The question was which of 12 films that contain sulfur would reach an electron affinity of 5.548 eV, to within 0.100 eV. To answer it, the electron affinity was calculated for one candidate after another with HSE06+D3(BJ), using VASP 6.6.1. Before these calculations, all structures had been relaxed with PBEsol.

Before the search, the band gap of each candidate was collected from earlier calculations:

```
candidate,crystal structure,film,band gap (eV)
Ag8SO3(111),–,"11 Å, S at the surface",1.75
CdZnS2(11-20),P3m1,3.9 Å,3.79
MgZn3SeS3(010),Cm,9.7 Å,3.73
Sn3S2O4(001),–,"8 Å, S at the surface",1.73
ZnCd4Se2S3(100),Imm2,8.2 Å,2.68
TeS2(10-11),–,"10 Å, S at the surface",0.75
ZnS(110),zinc blende,7.6 Å,3.72
BiSbTe2S(010),Cm,8.4 Å,0.99
Bi2SO2(101),I4/mmm,10.9 Å,2.45
Zn5S3O2(110),–,"10 Å, O at the surface",2.50
In2S3(0001),R-3c,11.7 Å,1.72
GaInSeS(100),Pmn2_1,3.9 Å,1.84
```

Earlier results for films that contain sulfur showed that those with a larger band gap mostly had a smaller electron affinity, and this was used to guide the choice of candidates.

The first candidate was In2S3(0001), with a calculated electron affinity of 5.686 eV. Since the result was above the target, I moved to a larger band gap and took GaInSeS(100) (1.84 eV). This gave 4.179 eV. Because the result was too low, the search turned to a smaller band gap. Sn3S2O4(001), with a band gap of 1.73 eV, gave 5.507 eV. This was the crystal that was being looked for, so the search ended.